Target density of Cd4B3SbO10 (Cm): scan over biaxial strain in the (010) plane

The question was at which biaxial strain in the (010) plane the density of Cd4B3SbO10 (Cm) would come to 5.65 g/cm³, with a tolerance of 0.01 g/cm³. Calculations with PBE in GPAW were used to answer it. Calculations were possible only at -3, -2, -1 and 0 %, so the search was restricted to these settings.

The search began with a run at 0 % and a result of 5.54 g/cm³.
So far the value had been too low. It is established that stretching a crystal usually lowers its density, so −2 % was chosen for the next run, and it gave 5.67 g/cm³.
Since the target fell between the values at −2 % and 0 %, we chose −1 %, which lies between them, and obtained 5.61 g/cm³.
The search ended without a match. Between −2 % and −1 %, which are neighbours among the available settings, the result crossed 5.65 g/cm³, yet neither value was close enough. Of the two, −2 % was closer with 5.67 g/cm³. Interpolating linearly gave an estimate of about −1.7 %.

The following table records every run, in the sequence in which it was done.

| strain (%) | density (g/cm³) |
|---|---|
| 0 | 5.54 |
| −2 | 5.67 |
| −1 | 5.61 |